For SrTi2PbS6 (P4/mmm), the pressure is sought that gives a lattice parameter a of 4.733 Å to within 0.003 Å. Each setting is evaluated with PET-MAD-S 1.6 in UPET. Calculations are available only at 0, 1, 2 and 3 GPa, so the question can be answered only for these settings.

Starting at 0 GPa, the calculation returns 4.769 Å. As the result is too high and pressure usually shortens the lattice parameters, the search moves to 2 GPa. That run gives 4.732 Å. The result is close enough to the target value of 4.733 Å, so the search ends after two runs.